This search looked for the isotropic strain that brought the energy above the undeformed crystal of KTaO3 (cubic perovskite) to 57 meV/atom, within 3 meV/atom, using PBE calculations in the unnamed plane-wave code. Only +0.6, +1.2, +1.8, +2.4 and +3 % were available as settings for the runs.

The first calculation was done at +1.2 % and gave 10 meV/atom. The last value was too low. The next setting, +2.4 %, was taken from the side indicated by the fact that the energy rises as the crystal is deformed further, and the run gave 37 meV/atom. Continuing the same way, the next run was made at +3 %, giving 56 meV/atom. Since this lay within the tolerance, the search was complete.

Every run mentioned above appears in the table below, in the order it was made.

```
strain (%)	energy above the undeformed crystal (meV/atom)
1.2	10
2.4	37
3	56
```